**Search over the strain along [001] under uniaxial stress for a target transverse strain of SnO2 (rutile)**

Calculations with PBEsol in VASP are used to find the strain along [001] under uniaxial stress at which SnO2 (rutile) has a transverse strain of −0.346 %, to within 0.070 %. Calculations are available for -2, -1, +1 and +2 % only.

Starting at +2 %, a value of −0.723 % is obtained.
It is known that a crystal that is stretched in one direction usually shrinks across it. As the current value is too low, −1 % is run next and gives 0.368 %.
Linear estimation from the last two results gives about +1.0 %. At +1 %, the nearest setting available, −0.364 % is obtained.
With this, the tolerance is satisfied. In total, three runs were made.